Finding the biaxial strain in the (001) plane that gives Ca3WO6 (P2_1/c) a target density

I want the biaxial strain in the (001) plane at which the density of Ca3WO6 (P2_1/c) reaches 5.07 g/cm³, within 0.01 g/cm³. I calculate it with PBE in VASP. I have no settings other than -0.8, 0, +0.8 and +1.6 % to work with.

The first run, at 0 %, gives 5.02 g/cm³. The value so far is too low. Since stretching a crystal usually lowers its density, I moved to -0.8 %, which gave 5.07 g/cm³. That meets the target of 5.07 g/cm³, and I end the search.